At what biaxial strain in the (001) plane does the mean nearest-neighbour distance of GaAlSb2 (P-4m2) come to 2.679 Å, within 0.002 Å? The runs below, done with rSCAN in VASP, answer this. I should say that runs are possible at -1.2, 0, +1.2 and +2.4 % and at nothing in between.

I started at +2.4 %, which gave 2.691 Å. Up to now the value is too high. It is known that stretching a crystal usually moves its atoms apart. Following that, the search moves on to 0 %, where the result is 2.666 Å. A straight line through the last two runs reaches the target at about +1.2 %. The nearest setting available is +1.2 %, which gave 2.678 Å. This result is close enough to 2.679 Å, so no further runs are needed. The search took three runs in total.